The maximum zone-centre phonon frequency without LO shift of SnPbSeS (Pmm2) is to be brought to 161.2 cm⁻¹, within 0.5 cm⁻¹, by choosing the biaxial strain in the (001) plane. Each run is a PBE calculation in GPAW 26.7.0. Calculations can only be run at the following settings: -2.25, -1.5, -0.75 and 0 %.

Starting at -1.5 %, the calculation gives 164.8 cm⁻¹. The result is too high. To find the direction a second run is needed: at 0 % it gives 158.6 cm⁻¹.

A linear estimate from the last two runs puts the target near -0.63 %. We take the closest setting, -0.75 %, and obtain 161.4 cm⁻¹. That lies within the tolerance, and the search is complete after three runs.